### Target surface energy among films with (110) faces

Goal: a surface energy of 3.01 J/m² ± 0.08 J/m² among 11 films with (110) faces. Candidates are calculated one by one (PET-OMat-S, UPET). Mean nearest-neighbour distance for each candidate, from earlier calculations:

| candidate | crystal structure | film | mean nearest-neighbour distance (Å) |
|---|---|---|---|
| TiN(110) | rock salt | 9.0 Å | 2.05 |
| Ni2CuIr(110) | Pmmm | 4.2 Å | 2.52 |
| Cd3SeS2(110) | Cmc2_1 | 18.8 Å | 2.57 |
| HfVB2(110) | Pmn2_1 | 8.2 Å | 2.03 |
| NiCuIrRu(110) | Pmm2 | 4.4 Å | 2.52 |
| Fe3CoNi2(110) | Pmmm | 6.2 Å | 2.49 |
| TiNiGe2(110) | Pmn2_1 | 9.8 Å | 2.44 |
| AlFe(110) | CsCl type | 16.3 Å | 2.48 |
| CoAg(110) | P4/nmm | 5.8 Å | 2.51 |
| Co4Rh(110) | I4/m | 4.0 Å | 2.39 |
| TiZn2Pd(110) | P4/mmm | 6.4 Å | 2.62 |

The choice is guided by earlier results for films with (110) faces: a larger mean nearest-neighbour distance mostly means a lower surface energy. Fe3CoNi2(110) comes first and yields 2.15 J/m². Too low. Next is TiNiGe2(110), whose mean nearest-neighbour distance is smaller (2.44 Å). Result: 0.68 J/m². The result for TiNiGe2(110) moved away from the target, against the rule of thumb, so mean nearest-neighbour distance is not all that counts. The search continues. To raise the result, a candidate with a smaller mean nearest-neighbour distance is needed, and TiN(110) (2.05 Å) is calculated next, giving 2.65 J/m². Below the target, so a smaller mean nearest-neighbour distance is needed: HfVB2(110), at 2.03 Å, gives 2.97 J/m². The result meets 3.01 J/m² within the tolerance, and this crystal is the one looked for.